Runs with vdW-DF-cx in VASP search for the biaxial strain in the (0001) plane that brings the minimum direct gap of W4Se3S5 (P3m1) to 1.13 eV, within 0.01 eV. Geometries were taken from PBE+D3(BJ) relaxations done before these calculations. At -1.5, -1, -0.5 and 0 % a run is possible, and at no other setting.

The first run, at 0 %, gives 0.97 eV. Already at an end of the range, the first run gave a value that is too low. That leaves settings on one side only. Next is -0.5 %, which gives 1.05 eV. A straight line through the last two runs reaches the target near -1.00 %. The nearest available setting is -1 %, which gives 1.13 eV. This lies within the tolerance. Done in three runs.

All runs described above are listed below in the order they were made.

```
strain (%)  minimum direct gap (eV)
0                              0.97
-0.5                           1.05
-1                             1.13
```